Among 14 crystals of space group Cm, the one sought has a band gap of 2.1 eV, allowing 0.1 eV. Its band gap is obtained candidate by candidate with r2SCAN+rVV10 in VASP. Structural relaxation preceded these calculations and was done with PBEsol.

The table lists the candidates with their known mean atomic masses.

| candidate | mean atomic mass (u) |
|---|---|
| Ga5BiSb4 | 104.5 |
| Mn2TeS | 67.4 |
| SnTeSe | 108.4 |
| Al2GaIn2N5 | 42.3 |
| YGaInN3 | 52.6 |
| Pb4TeSe2S | 143.3 |
| Mn2PCl | 44.1 |
| Al3Ga2InP6 | 43.4 |
| GdAl2GaO6 | 37.7 |
| Al2Ga2InN5 | 37.8 |
| Al3Ga2InSb6 | 88.8 |
| BaSrTi2O6 | 41.7 |
| In2SiGeO7 | 40.2 |
| GaInP2 | 61.6 |

Among crystals of space group Cm, a higher mean atomic mass has mostly gone with a smaller band gap in earlier results, and the search uses this to choose.

For Al3Ga2InSb6, the first candidate, the calculation gives 0.8 eV.

Since the result falls short of the target, YGaInN3 follows, its mean atomic mass being lower at 52.6 u. The result is 2.1 eV.

That value meets the target of 2.1 eV, so this crystal is the one looked for.